The question is at which biaxial strain in the (100) plane the in-plane stress of MgZn4O5 (Cm) reaches 1.828 GPa, within 0.400 GPa. I answered it with PBE calculations in VASP. The settings available are -2, -1, +1 and +2 %. No other values can be run.

I started at -1 %, which gives -1.840 GPa.

The value so far is too low. Since more stretching needs more tensile stress, the next setting to try is +1 %, and that gives 1.829 GPa.

The result is within the tolerance around the target, which ends the search after two runs.